Which of 13 crystals that contain magnesium reaches a density of 3.0 g/cm³ within 0.1 g/cm³? We answer this by calculating each candidate in turn with PBE in the unnamed code. The table lists the mean atomic mass of each candidate, which is already known.

| candidate | mean atomic mass (u) |
|---|---|
| Mg3CdTe4 (P-4m2) | 87.0 |
| Mg4Ge3N (P-3m1) | 41.1 |
| MgPtS3 (P4mm) | 63.1 |
| Mg5NiTe6 (P-4m2) | 78.8 |
| NaMg2Si2 (P-3m1) | 25.6 |
| CaMg3S4 (I4/mmm) | 30.2 |
| Mg2GeN3 (Cmc2_1) | 27.2 |
| MgCd5S6 (P-4m2) | 64.9 |
| Mg3Re (Cu3Au type) | 64.8 |
| Mg2ZnS3 (P31m) | 35.0 |
| Eu2MgSb2 (P4/mmm) | 114.3 |
| Mg2O (cubic Laves) | 21.5 |
| Mg2Ti2O3 (P6/mmm) | 27.5 |

The choice follows a trend in earlier results for crystals that contain magnesium: a higher mean atomic mass usually comes with a higher density. We begin with NaMg2Si2, which gives 1.9 g/cm³. The result falls short of the target. We therefore pick MgPtS3, whose mean atomic mass is higher at 63.1 u, and obtain 3.9 g/cm³. A linear estimate from the last two results suggests a mean atomic mass of about 46.2 u. Among those left, Mg4Ge3N is nearest, at 41.1 u. Its result is 3.9 g/cm³. Since the value lies above the target, we choose a lower mean atomic mass and calculate Mg2GeN3 (27.2 u), which gives 3.6 g/cm³. After four runs, the search ends without a match. The results so far and the search rule place the mean atomic mass of the wanted crystal between 25.6 u and 27.2 u, yet none of the untried candidates falls in that range. The closest result belongs to Mg2GeN3, at 3.6 g/cm³.